## Searching among crystals that contain tungsten for a given formation energy

The search concerns 11 crystals that contain tungsten, and the goal is a formation energy of -2.549 eV/atom, within 0.090 eV/atom. With LDA in GPAW, the candidates are calculated one at a time.

The following table gives the mean atomic mass, known already, for all candidates.

| candidate | mean atomic mass (u) |
|---|---|
| Ta2Nb5WC2N6 (I4mm) | 69.9 |
| TiWSi (Cmcm) | 86.6 |
| WSnSe2S2 (P-6m2) | 87.4 |
| TaNbWC3 (I4mm) | 82.3 |
| HfWO5 (Amm2) | 63.2 |
| VWO4 (Cmmm) | 49.8 |
| TaW2N3 (P-6m2) | 98.4 |
| WPbO4 (I4_1/a) | 75.8 |
| W6C5 (C2/m) | 105.7 |
| WMoO4 (P-6m2) | 57.3 |
| CrWSi4 (Cmmm) | 58.0 |

In the search that follows, one guide is the trend seen earlier for crystals that contain tungsten: where the mean atomic mass is higher, the formation energy is mostly higher as well.

1. For TiWSi, the first candidate, the calculation gives -0.162 eV/atom.
2. Since the value exceeds the target, the search moves to VWO4, whose mean atomic mass of 49.8 u is lower. Its result is -2.535 eV/atom.

This crystal is the one sought, and the search ends after two runs.